The question is which of 12 crystals of space group R3m has an elastic constant C11 of 298.10 GPa, within 10.00 GPa. I calculate the elastic constant C11 with PET-OMat-S in UPET, one candidate at a time.

For each candidate, the volume per atom is known from earlier calculations:

```
candidate	volume per atom (Å³)
GeSn4Te4S	30.704
HfTiC	14.844
LiAlSe2	23.709
Si3Ge2Sn2C3	17.077
InHgPSe	28.361
GaBN2	8.797
Mg5Se4S	26.169
B4AsPN2	9.332
AlIn4As2P3	26.459
ScTaPd2Si2	18.033
Mn2NiAuBi2	21.431
Ga4In4Bi3SbAs4	31.099
```

Earlier results for crystals of space group R3m show that those with a larger volume per atom mostly have a lower elastic constant C11. This relation guides the choice among the candidates.

First run: Mg5Se4S, giving 71.24 GPa. Below the target, so next comes B4AsPN2, whose volume per atom is smaller at 9.332 Å³. It gives 338.55 GPa. The value lies above the target, which points to a larger volume per atom. The next candidate is Si3Ge2Sn2C3, with 17.077 Å³, and it yields 174.85 GPa. The value lies below the target, which points to a smaller volume per atom. The next candidate is HfTiC, with 14.844 Å³, and it yields 297.90 GPa. This crystal meets the criterion, so I stopped after four runs.